Question: which of 8 crystals of three elements reaches a minimum optical phonon frequency of 103 cm⁻¹, within 3 cm⁻¹? Candidates are taken one by one and calculated with revPBE+D3 in SIESTA.

The table below gives the known mean atomic mass of each candidate.

```
candidate          mean atomic mass (u)
Sr2CaO3 (P-3m1)                      44
Zn2CdTe3 (C222_1)                   104
MgAgP (Pnma)                         54
SrSnO3 (Imma)                        51
RbLuSe2 (R-3m)                      105
AlGaO3 (R3c)                         29
MgZnO2 (Pmn2_1)                      30
Cd2AsI (P3m1)                       107
```

Among crystals of three elements, a higher mean atomic mass has mostly gone with a lower minimum optical phonon frequency in earlier results. The search uses this to pick candidates.

Candidate 1 is Zn2CdTe3. The calculation gives 22 cm⁻¹. The value falls short, so the next choice is MgAgP, with a lower mean atomic mass of 54 u. It comes out at 18 cm⁻¹. Contrary to the rule of thumb, MgAgP lands further from the target. The mean atomic mass is clearly not all that counts. We continue. Since the value lies below the target, we take AlGaO3, whose mean atomic mass is lower at 29 u. Its result is 183 cm⁻¹. The linear estimate from the last two results is a mean atomic mass of about 41 u. The closest remaining candidate is Sr2CaO3 (44 u). It gives 101 cm⁻¹. That matches the target 103 cm⁻¹ within the tolerance, and the search ends after four runs.